We search 9 crystals of space group P-4m2 for one with a maximum zone-centre phonon frequency without LO shift of 338.6 cm⁻¹, within 20.0 cm⁻¹. Each candidate is calculated in turn with MACE-MPA-0 in MACE. For each candidate the volume per atom is already known from earlier calculations:

```
candidate   volume per atom (Å³)
Ca2PbP2                   26.931
Al2Ga3InN6                11.950
Zr3HfS8                   20.925
TiNbO4                    10.755
FeCo4Ni3                  11.084
NbGe3O8                   10.501
TiNbSe4                   21.441
ScZnTlC2                  16.377
TiNbS4                    18.255
```

In earlier results for crystals of space group P-4m2, a larger volume per atom usually came with a lower maximum zone-centre phonon frequency without LO shift. The search makes use of this.

The search begins with TiNbO4. Its calculated maximum zone-centre phonon frequency without LO shift is 542.9 cm⁻¹. Since the value is too high, we move to ScZnTlC2, which has a larger volume per atom (16.377 Å³). The result is 429.5 cm⁻¹. Linear estimation from the last two results points to a volume per atom of about 20.884 Å³. Next is Zr3HfS8, closest at 20.925 Å³, giving 329.6 cm⁻¹. So this is the crystal that matches the target of 338.6 cm⁻¹, and the search ends.